For Sb2Te3 (R-3m), the task is to find the biaxial strain in the (0001) plane at which the minimum direct gap comes to 0.244 eV, give or take 0.010 eV. The runs were done with r2SCAN+D3(BJ) in VASP 6.6.1. Keep in mind that we can only run the calculations at -1, 0, +1 and +2 %, so the answer has to be one of those settings.

The first run, at 0 %, gives 0.309 eV. The value is too high, but a single run cannot show which way the setting should change. A second run at +2 % gives 0.167 eV. The last two points, joined by a straight line, hit the target at about +0.9 %. The nearest setting to that is +1 %, which comes out at 0.239 eV. That is close enough to 0.244 eV, so no further runs were needed.